## Screening crystals that contain gallium for a chosen band gap

In this exercise, the band gap of 13 crystals that contain gallium is calculated candidate by candidate with LAK in VASP, until one is found at 0.9 eV within 0.1 eV. The geometries were not optimized anew: they had been relaxed beforehand with PBEsol. The known values of the mean atomic mass for the candidates are given in the following table.

| candidate | structure | mean atomic mass (u) |
|---|---|---|
| ScGaN2 | Fd-3m | 36 |
| Ga2InSb2As | P3m1 | 95 |
| LaGaPb | P6_3/mmc | 139 |
| YGaInSb3 | C2/m | 106 |
| GaInP2 | R3m | 62 |
| AlGaPt | R-3m | 97 |
| Y6AlGaN8 | P3m1 | 46 |
| AlGa3Sb4 | R3m | 90 |
| Ga6SbAsP4 | Pm | 62 |
| Nb3Ga | Pm-3n | 87 |
| Al2Ga3InN6 | R3 | 38 |
| Na2Ga2Te3Se | Fmm2 | 81 |
| GaAlAs2 | P-4m2 | 62 |

Among crystals that contain gallium, a higher mean atomic mass has mostly gone together with a smaller band gap in earlier results. We use this tendency to choose among the candidates.

The search starts at ScGaN2, whose calculated band gap is 2.0 eV. Too high a value calls for a higher mean atomic mass. The next candidate is GaInP2, at 62 u, and it yields 1.6 eV. From a linear estimate based on the last two results, the target should lie at a mean atomic mass of about 108 u. The nearest candidate left is YGaInSb3 (106 u), which gives 0.0 eV. A linear estimate from the last two results places the target near a mean atomic mass of 81 u. The closest remaining candidate is Na2Ga2Te3Se, with 81 u. It yields 0.9 eV. This meets the requirement, and the search is complete after four runs.